Here is the search for an effective hole mass of 0.77 mₑ, within 0.08 mₑ, among 9 crystals that contain silicon. The effective hole mass was calculated for one candidate at a time, with GLLB-SC in GPAW 26.7.0. The structures had already been relaxed with PBEsol before any of these calculations. From earlier calculations, the minimum direct gap of each candidate is as follows:

| candidate | structure | minimum direct gap (eV) |
|---|---|---|
| Hf3Si3N8 | R3 | 4.9 |
| Si9Ge | I-4 | 1.7 |
| Hf2SiN4 | Cc | 4.3 |
| TiSi2C3 | P6_3mc | 2.2 |
| Hf2TiSiO8 | Cmm2 | 4.3 |
| MgSiN2 | Pna2_1 | 7.1 |
| Si2As3PO14 | P1 | 5.1 |
| KAlSiO4 | P6_3 | 8.7 |
| SiGeSn2O8 | Immm | 3.5 |

I chose candidates with one trend in mind: in earlier results for crystals that contain silicon, those with a larger minimum direct gap tend to have a larger effective hole mass.

1. The search began with Hf2TiSiO8, giving 2.90 mₑ.
2. Since the result is above the target, I picked Si9Ge, whose minimum direct gap is smaller, at 1.7 eV. It came out at 0.23 mₑ.
3. A linear estimate based on the last two runs points to a minimum direct gap of about 2.2 eV, so I took TiSi2C3, whose minimum direct gap of 2.2 eV is the nearest remaining. It gave 0.76 mₑ.

This crystal fits the target, so no further candidates needed checking.